The task is to find the biaxial strain in the (001) plane at which the minimum direct gap of Zr3HfO8 (I-42m) reaches 4.16 eV, within 0.01 eV, using RPBE calculations in GPAW 26.7.0. Structures used here come from an earlier relaxation with PBE. Only the settings -3.6, -2.4, -1.2 and 0 % were available for the runs.

A first run is made at 0 % and gives 4.10 eV.

A value below the target came from the very first run, which used an extreme setting. Only the settings on the opposite side are left, and -1.2 % is tried next, giving 4.16 eV. Here the target of 4.16 eV is met within the tolerance, after two runs in total.